Our aim was to tune the biaxial strain in its plane until the film height of ReMoS4 (single layer) came within 0.01 Å of 3.27 Å. All runs were done in MACE 0.3.16 with MACE-MPA-0. The calculations could be done at -2.4, -1.2, 0, +1.2 and +2.4 % only.

The first run, at 0 %, gives 3.31 Å. This is too high, and one run cannot tell us which way to go, so we tried +2.4 % next. It gives 3.24 Å.

Following a straight line through the two latest points, the target should be at roughly +1.4 %. At +1.2 %, the closest setting available, we get 3.27 Å. We stopped here, since this result is within the tolerance. In total the search took three runs.